The goal is a strain normal to the plane of -2.112 % for Ni2Cu3 (C2/m), within 0.200 %, by adjusting the biaxial strain in the (001) plane. The runs below were done with PBE in GPAW. Only the following settings can be run: -2, -1, +1 and +2 %.

I started at +1 %, which gives -1.067 %. The value so far is too high. Since a crystal that is stretched in a plane usually gets thinner across it, the next setting to try is +2 %, which gives -2.162 %. This result is close enough to -2.112 %, and the search ends after two runs. Interpolated between the calculated points, the setting for exactly -2.112 % is roughly +1.95 %.